Using PET-OMat-S+D3(BJ) in UPET, we look for the strain along [100] under uniaxial stress at which MnCdS2 (Cm) has a volume per atom of 23.19 Å³, give or take 0.01 Å³. The workflow can run calculations only at 0, +0.8, +1.6 and +2.4 %.

Our first setting is 0 %. The result is 23.08 Å³. The next run uses +1.6 %. It was chosen because the value so far is too low and because stretching a crystal usually gives it more volume. The result is 23.15 Å³. A straight line through the last two runs reaches the target at about +2.51 %. The nearest setting available is +2.4 %, which gives 23.19 Å³. With that, the target is reached within the tolerance and the workflow stops.

All runs described so far are summarized below, listed in the order they were performed.

```
strain (%)  volume per atom (Å³)
0                          23.08
1.6                        23.15
2.4                        23.19
```